Target: mean nearest-neighbour distance of AlCo (CsCl type) equal to 2.391 Å, tolerance 0.003 Å. Variable: pressure. Method: PBEsol. Program: the unnamed code. Runs are available only at the following settings: 0, 5, 10 and 15 GPa.

The initial calculation at 0 GPa yields 2.445 Å. Because pressure usually brings the atoms closer together, and the value obtained so far is too high, the search moves to 5 GPa. This run gives 2.425 Å. A straight line through the two most recent results crosses the target at approximately 13.5 GPa. Calculated at 15 GPa: 2.390 Å. The search is terminated: the tolerance is satisfied after three runs.